Which biaxial strain in the (0001) plane gives Pt2SnS6 (P-31m) a band gap of 1.978 eV? The tolerance is 0.040 eV. Runs with G0W0@PBE in VASP 6.6.1 settle this. These calculations start from structures relaxed with PBE+D3(BJ). Only the settings -2, -1, 0, +1 and +2 % are available for runs.

Run one is at −1 %. It gives 1.783 eV. The result is too low. A second point is needed to find the direction. At +1 % the value is 1.432 eV.

The last two runs define a straight line. It meets the target at about −2.1 %. At −2 %, the nearest setting, the value is 1.954 eV. This lies within the tolerance, and the search ends.